HfPbO3 (P4mm): finding the right strain along [001] under uniaxial stress for a target volume per atom

We want the volume per atom of HfPbO3 (P4mm) at 14.616 Å³, within 0.010 Å³, and need the strain along [001] under uniaxial stress that gets us there. Method: PET-OMat-S, program: UPET. The available settings are limited to -1.6, -0.8, 0, +0.8 and +1.6 %, and the answer must be sought among these.

Run 1 at −0.8 % gives 14.452 Å³. The value so far is too low. Since stretching a crystal usually gives it more volume, the next run uses 0 %, which gives 14.507 Å³. A straight line through the last two runs hits the target at about +1.59 %. The nearest available setting is +1.6 %, which gives 14.613 Å³. That matches 14.616 Å³ within the tolerance. Search finished.